For TaVSe4 (Cmmm), the strain along [001] under uniaxial stress that gives a transverse strain of -0.525 % within 0.030 % is determined with CHGNet 0.3.0, using the chgnet package. Runs are possible only at the following settings: -1.5, -0.75, +0.75 and +1.5 %.

The search is started at -1.5 %, where 0.152 % is obtained. The value obtained so far is too high. Since a crystal that is stretched in one direction usually shrinks across it, -0.75 % was run next, and 0.130 % was obtained. Since the target was approached but not reached, the next run is made further on, at +0.75 %, giving -0.235 %. By linear estimate, the target should be reached at about +1.94 %. The next run is therefore made at +1.5 %, which gives -0.516 %. The target of -0.525 % is thereby met within the tolerance. No further runs are needed.